Among 12 crystals of space group C2/m, we looked for a formation energy of −2.0611 eV/atom to within 0.1000 eV/atom, calculating one candidate at a time with LDA in the unnamed plane-wave code. Each candidate's mean nearest-neighbour distance had been calculated earlier. These values are given below.

| candidate | mean nearest-neighbour distance (Å) |
|---|---|
| ZrSiGe2S8 | 2.3155 |
| ZrSiGe2Se8 | 2.4663 |
| ZrSiGe2O8 | 1.8323 |
| SiGe2SnO8 | 1.8285 |
| Ga3InCu4O8 | 1.8605 |
| TiTaAl2 | 2.7673 |
| Sr2HfSnO6 | 2.1269 |
| V2Cd2O7 | 1.7870 |
| TiO2 | 1.8361 |
| Ti6C5N | 2.1189 |
| ZrSiGe2Te8 | 2.7804 |
| CaZn3O4 | 2.0906 |

The choice followed earlier results for crystals of space group C2/m, in which a larger mean nearest-neighbour distance was mostly accompanied by a higher formation energy. First calculated was Ti6C5N, with a formation energy of −1.1678 eV/atom. The value was above the target. We moved to a smaller mean nearest-neighbour distance and took TiO2 (1.8361 Å), which gave −3.4021 eV/atom. A linear estimate gave about 2.0058 Å for the mean nearest-neighbour distance. The closest candidate left was CaZn3O4, with 2.0906 Å, and it came out at −1.9915 eV/atom. So this was the crystal in question, found after three runs.